**Crystals of space group R-3m screened by mean nearest-neighbour distance**

Out of 10 crystals of space group R-3m, one with a mean nearest-neighbour distance of 2.524 Å is sought, within 0.030 Å. Each candidate is calculated in turn with r2SCAN in VASP.

The candidates and their known mean atomic masses are as follows.

```
candidate	mean atomic mass (u)
Hf4CN3	96.0
Ta4NbC5	87.7
TlBiS2	119.4
ZnSnN2	53.0
Ta3Sb2	157.3
Cs2LiScCl6	53.0
SnBi	163.8
Cd2TeSe	107.8
Cu2H3ClO3	23.7
V3Sb2	79.3
```

Earlier results for crystals of space group R-3m show that those with a higher mean atomic mass mostly have a larger mean nearest-neighbour distance. This guides the choice of the next candidate.

1. Cu2H3ClO3 is calculated first. The result is 1.330 Å.
2. The result is below the target. A crystal with a higher mean atomic mass is next, Cd2TeSe at 107.8 u, and it gives 2.915 Å.
3. A straight line through the last two results reaches the target at a mean atomic mass near 87.1 u. Next is Ta4NbC5, closest at 87.7 u, which gives 2.230 Å.
4. By a linear estimate from the last two results, the target lies near a mean atomic mass of 96.3 u. The closest candidate left is Hf4CN3 (96.0 u). It gives 2.259 Å.

No match was found. Judging by the results so far and the rule behind the search, the mean atomic mass of the wanted crystal should lie between 96.0 u and 107.8 u. No candidate left to try has a mean atomic mass in that interval. The closest was Hf4CN3, at 2.259 Å.